Here we look for a crystal with a minimum direct gap of 3.33 eV, within 0.10 eV, among 12 crystals of space group P3m1. One candidate at a time is calculated with HSE06+D3(BJ) using VASP 6.6.1. These calculations start from structures that had already been relaxed with PBEsol. The following table shows the mean atomic mass of each candidate, known in advance.

| candidate | mean atomic mass (u) |
|---|---|
| Mg2Zn2SeS3 | 44.3 |
| CdZnS2 | 60.5 |
| CdHgSeS | 106.0 |
| CdHgS2 | 94.3 |
| Mg4Te3Se | 69.9 |
| Zn4Te3Se | 90.4 |
| In2AsP | 83.9 |
| LaAgSO | 73.7 |
| BaSrCdAs2 | 97.4 |
| LuCuBrN | 83.1 |
| LaAgSeO | 85.4 |
| LaAgTeO | 97.6 |

Among crystals of space group P3m1, those with a higher mean atomic mass have mostly shown a smaller minimum direct gap in earlier results. That rule guides the choice here.

First on the list is CdHgSeS, which gives a minimum direct gap of 0.81 eV. This is too low, so a crystal with a lower mean atomic mass is taken next: Mg4Te3Se, with 69.9 u. It gives 2.85 eV. A straight line through the last two results puts the target at a mean atomic mass of about 61.4 u. Among the crystals left, CdZnS2 comes nearest (60.5 u), and it gives 2.58 eV. Here CdZnS2 breaks the rule of thumb, since its result lies further from the target. This shows that mean atomic mass is not everything, so we keep searching. Because the result is too low, we choose Mg2Zn2SeS3, whose mean atomic mass of 44.3 u is lower. Its result is 3.24 eV. This is the crystal we were looking for, so the search is finished.